A longitudinal speed of sound of 2.888 km/s, within 0.090 km/s, is sought among 10 crystals of two elements. For this purpose, the candidates are calculated individually with UPET at the PET-OMat-S level. Values of volume per atom from earlier calculations are given below for all candidates.

| candidate | structure | volume per atom (Å³) |
|---|---|---|
| CaLi2 | P6_3/mmc | 27.663 |
| In2Rh | P4/mmm | 21.770 |
| AlCu8 | I4/mmm | 12.056 |
| NiAg | P4/mmm | 14.113 |
| AlNi4 | I4/m | 11.164 |
| GaN | rock salt | 9.768 |
| K4Sb3 | Cmcm | 41.337 |
| Ru6W | I4/mmm | 14.168 |
| RuGe | CsCl type | 13.984 |
| Cu3Ru | P4/mmm | 12.421 |

Candidates were chosen with reference to earlier results for crystals of two elements, which show that a larger volume per atom mostly goes with a lower longitudinal speed of sound. The first candidate is AlCu8, for which a longitudinal speed of sound of 4.980 km/s is obtained. A crystal with a larger volume per atom is required because the result lies above the target. CaLi2, with a volume per atom of 27.663 Å³, is calculated next and gives 4.098 km/s. Since the value is too high, the search moves to a larger volume per atom. For K4Sb3, with 41.337 Å³, 2.948 km/s is obtained. This crystal is thus the one sought, and no further candidates were calculated. In total, three runs were made.